The task is to find which of 11 films with (010) faces that contain antimony has a surface energy of 0.363 J/m², within 0.020 J/m². For this, the surface energy of one candidate after another is calculated with SevenNet-l3i5, using SevenNet.

The mean nearest-neighbour distance of each candidate is known from earlier calculations and is listed in the following table.

| candidate | crystal structure | film | mean nearest-neighbour distance (Å) |
|---|---|---|---|
| Ga2In2SbAs3(010) | Cm | 10.6 Å | 2.5626 |
| GaAlSb2(010) | Pmc2_1 | 22.5 Å | 2.6668 |
| Ga4SbAs3(010) | Cm | 10.2 Å | 2.4813 |
| Li3Zn2SbO6(010) | C2/m | 13.7 Å | 2.0410 |
| Ga3SbAs2(010) | Imm2 | 12.5 Å | 2.5097 |
| AlInBSb3(010) | Cm | 8.3 Å | 2.4108 |
| Al2B2SbAs3(010) | Cm | 7.4 Å | 2.1967 |
| K2BiSbTe4(010) | C2/m | 11.2 Å | 3.1369 |
| AuSn2Sb2(010) | Aea2 | 19.7 Å | 2.7780 |
| CdSb(010) | Pbca | 12.4 Å | 2.8551 |
| FeSb2(010) | Pnnm | 6.4 Å | 2.5562 |

Among films with (010) faces that contain antimony, a larger mean nearest-neighbour distance has mostly been found together with a lower surface energy in earlier results. The search is guided by this rule.

To begin with, the surface energy of Al2B2SbAs3(010) is calculated. It is 0.557 J/m². The result lies above the target. For this reason AlInBSb3(010) is taken next, as its mean nearest-neighbour distance is larger (2.4108 Å). A value of 0.357 J/m² is obtained. This result lies within the tolerance, and the search among the crystals is stopped here after two runs.